### Search over pressure for a wanted density of CoNiRu2Si8 (P4mm)

Which pressure gives CoNiRu2Si8 (P4mm) a density of 5.527 g/cm³ within 0.020 g/cm³? Runs with PET-OMat-S in UPET answer this. Only the settings 0, 3, 6 and 12 GPa are available for runs.

At 12 GPa: 5.689 g/cm³.

The value so far is too high. Since pressure raises the density, the next setting is 6 GPa, which gives 5.521 g/cm³.

The search is complete after two runs, as this result lies within tolerance.

Exactly 5.527 g/cm³ lies at about 6.21 GPa, interpolated between runs.